The aim is to find, among 11 crystals that contain lead, one with a volume per atom of 15.76 Å³ ± 0.60 Å³. Candidates are calculated one by one with BLYP in VASP 6.6.1. Known values of the mean atomic mass for all candidates:

| candidate | structure | mean atomic mass (u) |
|---|---|---|
| PbHNO4 | P2_1/m | 40.9 |
| PbS | rock salt | 119.6 |
| PbSe | rock salt | 143.1 |
| Au2Pb | cubic Laves | 200.4 |
| PbS | WC type | 119.6 |
| PbO2 | rutile | 79.7 |
| PbO2 | fluorite | 79.7 |
| PbTiO3 | cubic perovskite | 60.6 |
| PbHNO4 | P1 | 40.9 |
| PbS | CsCl type | 119.6 |
| PbF2 | fluorite | 81.7 |

Among crystals that contain lead, earlier results link a higher mean atomic mass to a larger volume per atom in most cases. We use this to choose.

The search begins with PbSe. The calculated volume per atom is 32.20 Å³.

Too high. Next is PbHNO4 (P2_1/m), whose mean atomic mass is lower at 40.9 u. The result is 15.62 Å³.

This meets the target of 15.76 Å³. The search ends here.